# InAs (wurtzite): adjusting thickness of a film with (10-10) faces to reach a chosen ionisation energy

The question here is which thickness of a film with (10-10) faces gives InAs (wurtzite) an ionisation energy of 4.86 eV, within 0.01 eV. We calculate the ionisation energy with WC, using SIESTA. Before these calculations, we relax the crystal structures with PBEsol. We can only run the calculations at 3.7, 7.5, 11.2 and 14.9 Å.

The search starts at 7.5 Å, where the result is 4.93 eV.

We are above the target but cannot yet tell which way to go, so we run at 11.2 Å as well. This gives 4.86 eV.

This meets the target of 4.86 eV within the tolerance, and the search finishes after two runs.